We sought the biaxial strain in the (10-10) plane at which the density of NiAs (NiAs type) reaches 7.735 g/cm³, within 0.010 g/cm³, using r2SCAN calculations in VASP. Runs are available at -1, 0, +1 and +2 % and at no other settings.

At +1 %, the calculated value is 7.811 g/cm³. The current value is too high. As stretching a crystal usually lowers its density, the appropriate next setting is +2 %, and this yields 7.736 g/cm³. With the target of 7.735 g/cm³ now matched within the tolerance, the search ends after two runs.